### Matching a target bulk modulus within a set of crystals that contain boron

We want to find, among 13 crystals that contain boron, one whose bulk modulus is 64.7 GPa to within 7.0 GPa. Each candidate is calculated in turn with PBE in VASP.

For each candidate, the formation energy is known from earlier work, and the table below summarises it.

| candidate | structure | formation energy (eV/atom) |
|---|---|---|
| B6As2PN3 | P31m | 0.037 |
| CoNiB2 | Amm2 | -0.307 |
| Nb2BP | P6_3/mmc | -0.872 |
| InBSbAs | P3m1 | 0.236 |
| Al2BAs2P | Imm2 | -0.234 |
| InBPN | R3m | -0.147 |
| B6Sb3As2P | P31m | 0.216 |
| B3SbP2 | Imm2 | -0.081 |
| InBN2 | P-4m2 | 0.065 |
| Al3BN4 | P-43m | -1.130 |
| GaInB2N4 | P-42m | -0.161 |
| Ga2BSbP2 | P3m1 | 0.116 |
| BPC2 | P222_1 | 0.184 |

Among crystals that contain boron, a higher formation energy has mostly gone together with a lower bulk modulus in earlier results. We use this to choose the next candidate. Starting with B6Sb3As2P, the bulk modulus is 114.7 GPa. Because the result is too high, we choose InBSbAs next, whose formation energy of 0.236 eV/atom is higher. Its value is 61.8 GPa. This crystal meets the tolerance, and the search closes after two runs.